## Choosing the pressure for a target minimum direct gap in AlB2N3 (Amm2)

Our goal here: a minimum direct gap of 2.407 eV for AlB2N3 (Amm2), within 0.020 eV, by choosing the right pressure. All runs are done with PBE+D3 in CP2K. Before running these calculations, we relaxed all structures with PBE+D3(BJ). The settings we are able to run are 0, 1, 2, 3 and 4 GPa, and no others.

We start at 0 GPa and get 2.595 eV. The first run, at the outermost setting, gave a value that is too high. With that, the search can only move in one direction. Next comes 1 GPa, with a result of 2.496 eV. A linear estimate from the last two runs points to about 1.9 GPa. We take 2 GPa, the closest available setting, and get 2.411 eV. That is close enough to 2.407 eV, and the search ends after three runs.